# Candidates among crystals that contain silicon for a wanted formation energy

I looked for a formation energy of −0.24 eV/atom, within 0.05 eV/atom, among 10 crystals that contain silicon. Each candidate was calculated in turn, using PBE+U in VASP. The mean atomic mass is already known for every candidate. Here it is:

```
candidate,structure,mean atomic mass (u)
K2Co2Si2O7,P-31m,28
LiCoSi2O6,Cc,22
RbGdSiS4,P2_1,57
LaCoSi2O7,Cmme,33
LiVSiO4,Cmcm,21
Eu2MgSi2B,Fddd,66
NaCrSiO4,P2_13,24
FeAgSi2O6,C2/c,32
CsVSiO4,P6_3,39
RbCrSi3O8,P-1,27
```

I chose by mean atomic mass. In earlier results for crystals that contain silicon, crystals with a higher mean atomic mass mostly have a higher formation energy.

1. The first candidate was FeAgSi2O6. Its formation energy came out at −2.39 eV/atom.
2. The result was below the target. So I went to a higher mean atomic mass and chose Eu2MgSi2B (66 u). That gave −0.23 eV/atom.

That matches −0.24 eV/atom within the tolerance. This is the one. It took two runs.